Let's find which biaxial strain in the (111) plane brings the in-plane stress of YZn (CsCl type) to -1.95 GPa, within 0.30 GPa. The calculations use PBE in CP2K 2026.2. The set of possible runs is limited to -2, -1, +1 and +2 %.

We start at +2 % and get 2.46 GPa. The value so far is too high. We know that more stretching needs more tensile stress, so the next setting should lie on the side that corrects this. That points to -1 %, which gives -1.36 GPa.

We're closer but still short of the target, so we go on to -2 %. That gives -2.78 GPa. Between -2 % and -1 % there is no other setting to try, and the target of -1.95 GPa lies between their results. Neither is within the tolerance. The best we have is -1 %, with -1.36 GPa. A straight-line interpolation suggests the target would sit near -1.4 %.

The table below gathers the runs we just walked through, listed in the order they were done.

| strain (%) | in-plane stress (GPa) |
|---|---|
| 2 | 2.46 |
| -1 | -1.36 |
| -2 | -2.78 |